## Finding the biaxial strain in the (001) plane at which TiO2 (I4_1/amd) reaches a target in-plane stress

We determine at what biaxial strain in the (001) plane the in-plane stress of TiO2 (I4_1/amd) comes to 3.450 GPa within a tolerance of 0.600 GPa. The calculations are carried out with PBE in VASP. Within the present set of calculations, the setting can take only the values -2.4, -1.2, +1.2 and +2.4 %, and values in between are not accessible.

Starting at -2.4 %, we obtain -6.098 GPa.

As the current result is too low and more stretching needs more tensile stress, the search continues on the side this indicates, with +1.2 %. That run gives 3.158 GPa. Since this falls inside the tolerance, the search ends, after two runs in total.